## Setting the volume per atom of Li2Se (antifluorite) by way of the biaxial strain in the (001) plane

The target for Li2Se (antifluorite) is a volume per atom of 17.887 Å³, within 0.020 Å³. The setting to find is the biaxial strain in the (001) plane, and PBEsol calculations in ABINIT 10.8.3 are used for it. Only a fixed set of settings can be run here: 0, +0.5, +1 and +1.5 %.

At +0.5 %, the result is 17.638 Å³. The value so far is too low. Since stretching a crystal usually gives it more volume, the next setting to try is +1 %. It gives 17.767 Å³. A straight line through the last two runs reaches the target at about +1.47 %. The nearest available setting is +1.5 %, which gives 17.896 Å³. That is within the tolerance, so the search stops here.